# A search over crystals that contain calcium for a given effective electron mass

Calculations with r2SCAN+rVV10 in VASP 6.6.1 are used to identify which of 14 crystals that contain calcium has an effective electron mass of 0.241 mₑ, to within 0.010 mₑ. They are done one candidate at a time. The calculations use structures that had previously been relaxed with PBEsol. The following table gives the band gap of the candidates, as obtained in earlier calculations.

```
candidate      structure  band gap (eV)
Ca2Zn2SO3           Pmm2          1.823
CaZnSO              Pmm2          2.387
SrCaLi4Nb4O14       Amm2          2.419
CaF2            fluorite          7.878
CaLiP              P-62m          1.730
Ca2Zn2S3O           Pmm2          2.177
CaZnO2              Pmmn          3.087
CaZnS2              Pmmn          2.687
Ca2TiSnO6           I4/m          3.643
Rb3Ca2Cl7         I4/mmm          5.603
CaSO4               Cmcm          6.792
CaPbF4              R-3m          4.919
CaLi2Nb2O7          Cmcm          2.408
CaZnAsF           P4/nmm          1.493
```

Earlier results for crystals that contain calcium show that those with a larger band gap mostly have a larger effective electron mass. This guides the choice of the next candidate.

Starting with CaLi2Nb2O7, the effective electron mass is found to be 0.525 mₑ. Since the value lies above the target, CaZnAsF follows, with its smaller band gap of 1.493 eV. It yields 0.243 mₑ. With this value the target of 0.241 mₑ is met within the tolerance, and this crystal is taken as the one sought.